This entry searches 12 crystals that contain calcium for a bulk modulus of 170.12 GPa within 5.00 GPa, calculating one candidate at a time by SevenNet-0 in SevenNet 0.13.0.

From earlier calculations, the candidates have the formation energies shown here.

| candidate | formation energy (eV/atom) |
|---|---|
| Ca3PF3 (Pm-3m) | −2.6289 |
| Ca2TaAlO6 (Fm-3m) | −3.0607 |
| BaCaNb2O6 (P4/mmm) | −2.7392 |
| BaCaHf2O6 (Fm-3m) | −3.3464 |
| BaCaF4 (R-3m) | −3.8316 |
| CaMg2CdO4 (Cm) | −2.2389 |
| Ba3CaTi4O12 (Im-3m) | −3.1173 |
| Sr2Ca2Sb2O (Imm2) | −1.6034 |
| SrCaRu2O6 (Imm2) | −1.8020 |
| CaMg2ZnCd2O6 (Cm) | −1.9242 |
| BaCaRu2O6 (P4/mmm) | −1.7248 |
| CaCuSe2 (P4/mmm) | −0.8694 |

Among crystals that contain calcium, a higher formation energy has mostly gone with a lower bulk modulus in earlier results. I let this guide which candidate to try.

1. CaCuSe2 comes first and gives 49.48 GPa.
2. The result stays under the target, so the next candidate should have a lower formation energy. For BaCaNb2O6, with −2.7392 eV/atom, I get 171.26 GPa.

With this result the crystal matches the target, and I stop.